For MgF2 (rutile), the biaxial strain in the (001) plane is sought at which the minimum direct gap equals 7.911 eV within a tolerance of 0.010 eV. The minimum direct gap is calculated with r2SCAN using Quantum ESPRESSO. The crystal structures had been relaxed with PBE beforehand. Calculations are available only at -1.6, -0.8, 0, +0.8 and +1.6 %.

Starting at 0 %, the calculation gives 7.794 eV.

The value lies below the target, but with only one point the direction in which to proceed is undetermined. A run at +0.8 % gives 7.736 eV.

A linear estimate from the last two runs places the target at about -1.61 %. The run is made at -1.6 %, the nearest available setting, and gives 7.908 eV.

The result meets the target of 7.911 eV within the tolerance, so the search stops after three runs.